## Volume per atom of Al2Cu2Ag2Au3 (P3m1) as a function of pressure

The aim is to find the pressure at which the volume per atom of Al2Cu2Ag2Au3 (P3m1) reaches 14.67 Å³, within 0.03 Å³. This is determined from PBEsol calculations in VASP. The available settings are limited to 0, 1.5, 3, 4.5 and 6 GPa.

A first run at 6 GPa yields 14.62 Å³.

The last result is too low. Given that pressure lowers the volume per atom, the search moves to 3 GPa. This setting yields 14.89 Å³.

The next run is placed at 4.5 GPa, between 3 GPa and 6 GPa, whose results enclose the target. It gives 14.75 Å³.

Between 4.5 GPa and 6 GPa no further setting is available, and the target of 14.67 Å³ falls between their results. Neither is close enough. 6 GPa comes nearest with 14.62 Å³. A linear estimate puts the target at roughly 5.4 GPa.